**Results of the volume per atom search over crystals of space group R3c**

Among 13 crystals of space group R3c, I looked for one with a volume per atom of 11.14 Å³, within 0.20 Å³, calculating one at a time with LDA in CP2K 2026.2.

The table gives the mean atomic mass, known beforehand, for each candidate.

| candidate | mean atomic mass (u) |
|---|---|
| TiMnO3 | 30.2 |
| ScAlO3 | 24.0 |
| Zr3CN | 59.9 |
| YGaO3 | 41.3 |
| ScInO3 | 41.6 |
| GaInS3 | 56.1 |
| TiAlO3 | 24.6 |
| ScGaO3 | 32.5 |
| AlBiO3 | 56.8 |
| CoBiO3 | 63.2 |
| TiInO3 | 42.1 |
| ZnGeO3 | 37.2 |
| YInO3 | 50.3 |

For crystals of space group R3c, previous results suggest that the mean atomic mass and the volume per atom mostly rise together. Candidates with a higher mean atomic mass should therefore have a larger volume per atom, and I chose on that basis.

I started with TiMnO3, which gave 10.16 Å³.

That is too low, so the next candidate needed a higher mean atomic mass: ZnGeO3, with 37.2 u. It gave 9.27 Å³.

For ZnGeO3 the result went the opposite way from what the mean atomic mass suggested, so the mean atomic mass is not the only factor. Since the result was too low, I moved to a crystal with a higher mean atomic mass, TiInO3 (42.1 u), and got 11.05 Å³.

That matches the target of 11.14 Å³, so the search among the crystals ended here after three runs.